We wish to determine the strain along [001] under uniaxial stress for which AlGaInAs3 (Pmm2) has a minimum direct gap of 0.47 eV, allowing a tolerance of 0.01 eV. Each trial is a calculation with PBEsol, carried out in VASP 6.6.1. The admissible settings for a run are -0.75, 0, +0.75 and +1.5 %. No other values can be treated.

The first run, at 0 %, gives 0.44 eV. The result lies below the target. To learn in which direction to move, we make a second run at +0.75 % and obtain 0.41 eV.

A linear estimate from the last two results places the target near −0.75 %. We therefore run at −0.75 %, the nearest setting available, and obtain 0.47 eV. This lies within the tolerance of the target, and the search ends here after three runs.

For reference, the table below lists every run described above, in the order in which it was made.

```
strain (%)  minimum direct gap (eV)
0                              0.44
0.75                           0.41
−0.75                          0.47
```